The aim was to find which of 14 crystals that contain scandium had a maximum zone-centre phonon frequency without LO shift of 539 cm⁻¹, within 9 cm⁻¹. The maximum zone-centre phonon frequency without LO shift was calculated for one candidate at a time with SevenNet-l3i5+D3(BJ) in SevenNet.

The mean atomic mass of each candidate was already known and is listed below.

```
candidate	structure	mean atomic mass (u)
LaScO3	P3m1	46.4
Sc3Zn2AlO8	R-3m	30.0
ScGaIn2O6	R3	44.0
ScTaS6	Pm	52.3
YSc2AlO6	P-6m2	30.2
ScTaO4	I-4m2	48.3
Sc4AlN5	R-3m	27.7
Sc4AlN5	C2/m	27.7
YSc4N5	R-3m	33.9
ScZnTlO4	R3m	54.1
YSc2In2N5	C2/m	47.8
Sr2ScNbO6	P4/mmm	40.9
Sc2AlGaO6	Cm	28.3
Sc4InN5	C2/m	36.5
```

The candidates were ordered using earlier results for crystals that contain scandium: in those, a higher mean atomic mass mostly meant a lower maximum zone-centre phonon frequency without LO shift.

The first candidate was YSc2In2N5, with a maximum zone-centre phonon frequency without LO shift of 553 cm⁻¹.

Since the value exceeded the target, ScTaS6, with its higher mean atomic mass of 52.3 u, was taken next, giving 538 cm⁻¹.

This one fell within the tolerance and was taken as the result of the search for 539 cm⁻¹.